Calculations with rev-vdW-DF2 in VASP 6.6.1 serve to establish the strain along [010] under uniaxial stress at which MnPS3 (C2/m) attains a uniaxial stress of -1.37 GPa, within 0.10 GPa. The available runs are restricted to the settings -1.5, -0.75, +0.75 and +1.5 %.

The initial run is made at +1.5 % and gives 1.27 GPa.
It is known that more stretching needs more tensile stress. With the present value too high, the appropriate next setting is -0.75 %, and it gives -0.68 GPa.
From the last two runs, a linear estimate puts the target at approximately -1.55 %. The next run is therefore at -1.5 %, the nearest setting available, and gives -1.38 GPa.
The value is within the tolerance of the target, so the search stops here, after three runs in total.